Finding the biaxial strain in the (10-10) plane that sets the minimum optical phonon frequency of Al2AsP (P3m1)

Here the biaxial strain in the (10-10) plane is varied until the minimum optical phonon frequency of Al2AsP (P3m1) lies within 0.50 cm⁻¹ of 89.19 cm⁻¹. Every run uses PBE and the program VASP 6.6.1. Only the settings -1.5, 0, +1.5 and +3 % can be computed. Intermediate values are not available.

Starting at 0 %, the result is 87.80 cm⁻¹.

This is too low, and a single run cannot tell us which way to go, so a second run is made at +1.5 %. It gives 90.20 cm⁻¹. The target of 89.19 cm⁻¹ lies between the results for 0 % and +1.5 %, which are neighbouring settings, but neither result is within the tolerance. The closer of the two is +1.5 %, with 90.20 cm⁻¹. A straight line between the two results reaches the target at about +0.9 %.